Screening crystals that contain gallium for a target formation energy

The target is a formation energy of -2.59 eV/atom within 0.10 eV/atom. Candidates are 10 crystals that contain gallium, calculated successively with PBEsol in Quantum ESPRESSO.

The mean nearest-neighbour distance of each candidate is known from earlier calculations, as listed below.

```
candidate           mean nearest-neighbour distance (Å)
Ga4SbAs2P (Pm)                                    2.435
Ga3In3Sb2N4 (P3m1)                                2.237
SrGa4 (I4/mmm)                                    2.712
GaBSbAs (R3m)                                     2.221
BaAlGaO3F2 (P-62c)                                1.944
Sc2GaInN4 (I4/mmm)                                2.183
Ga2In2AsP3 (R3m)                                  2.432
GaCu2BSe4 (I-4)                                   2.197
MgAlGaO4 (Imma)                                   1.941
AlGa3Sb4 (P-43m)                                  2.648
```

The choice is guided by earlier results for crystals that contain gallium: those with a larger mean nearest-neighbour distance mostly have a higher formation energy.

We start with GaBSbAs, whose formation energy comes out as 0.07 eV/atom. This is too high, so a crystal with a smaller mean nearest-neighbour distance follows: MgAlGaO4 (1.941 Å), giving -2.63 eV/atom. This crystal fulfils the requirement, and the search is complete after two runs.